InAs (wurtzite): finding the biaxial strain in the (0001) plane that gives a chosen volume per atom

We want to find the biaxial strain in the (0001) plane at which InAs (wurtzite) has a volume per atom of 28.18 Å³, allowing a tolerance of 0.06 Å³. The calculations use PET-OMat-S+D3(BJ) in UPET. The available settings for this search are -3, -2, -1 and 0 %, so the answer has to be taken from these alone.

The initial setting is 0 %, and it gives 28.61 Å³. Because stretching a crystal usually gives it more volume, a result that is too high tells us which side of the range to try next. We therefore choose −2 % and obtain 27.79 Å³. Drawing a straight line through the two most recent points gives roughly −1.0 % for the target. The closest setting we can use is −1 %, and it yields 28.19 Å³. The search is therefore complete after three runs.